Which of the 9 crystals of space group P4mm that contain platinum has a maximum atomic spin moment of 3.268 μB, give or take 0.030 μB? I checked one candidate at a time with r2SCAN calculations in VASP 6.6.1.

I have listed the mean nearest-neighbour distance for every candidate below, as known from earlier calculations.

```
candidate	mean nearest-neighbour distance (Å)
MnFeNi9Pt	2.4946
FeCoNiPt	2.4294
MnFePdPt	2.6515
TiFeNiPt	2.4965
MnNi9PdPt	2.5244
FeNi4Pd2Pt	2.5210
Fe3CoNiPt	2.4861
CoNi4Pd2Pt	2.4903
Fe3NiPdPt	2.5169
```

Earlier results for crystals of space group P4mm that contain platinum show that those with a larger mean nearest-neighbour distance mostly have a larger maximum atomic spin moment as well, so I used that to guide the choice. MnFePdPt came first and gave 4.124 μB. With the result too high, FeNi4Pd2Pt came next because of its smaller mean nearest-neighbour distance (2.5210 Å). It gave 3.251 μB. That puts it within the tolerance, so I stopped the search with this crystal.